### Which of the crystals of four elements reaches the wanted formation energy

The search covers 13 crystals of four elements and looks for a formation energy of -0.95 eV/atom, allowing 0.09 eV/atom. Candidates are calculated singly with PBE, using GPAW 26.7.0. The table below gives the mean atomic mass of each candidate, which is available before the search begins.

```json
[
  {"candidate": "SrCdPCl (Pmm2)", "mean atomic mass (u)": 66.61},
  {"candidate": "CoPtRuSi6 (Cmmm)", "mean atomic mass (u)": 58.18},
  {"candidate": "BaCaSn2O6 (P4/mmm)", "mean atomic mass (u)": 51.08},
  {"candidate": "Li4InAg3S4 (P-43m)", "mean atomic mass (u)": 49.54},
  {"candidate": "MgTi2CoO6 (R3)", "mean atomic mass (u)": 27.50},
  {"candidate": "KAg2PS4 (I-42m)", "mean atomic mass (u)": 51.76},
  {"candidate": "CaMgCdS3 (P-62m)", "mean atomic mass (u)": 45.50},
  {"candidate": "B8BiSb3As4 (I-4m2)", "mean atomic mass (u)": 60.03},
  {"candidate": "Ti8Al2C3N3 (P-3m1)", "mean atomic mass (u)": 32.18},
  {"candidate": "Ba3Al3SiGe2 (R32)", "mean atomic mass (u)": 74.03},
  {"candidate": "Cs2CdPbBr6 (P4/mmm)", "mean atomic mass (u)": 106.49},
  {"candidate": "Li2ZnSnS4 (I-42m)", "mean atomic mass (u)": 40.78},
  {"candidate": "In2AgSn2Sb (P-6m2)", "mean atomic mass (u)": 116.11}
]
```

Among crystals of four elements, earlier results show that those with a higher mean atomic mass mostly have a higher formation energy. This guides the choice of the next candidate. Beginning with Li4InAg3S4, the workflow obtains a formation energy of -0.61 eV/atom. With the last result too high, Li2ZnSnS4 is chosen next for its lower mean atomic mass of 40.78 u. Its calculation gives -0.91 eV/atom. This crystal satisfies the target within the tolerance, which ends the search after two runs.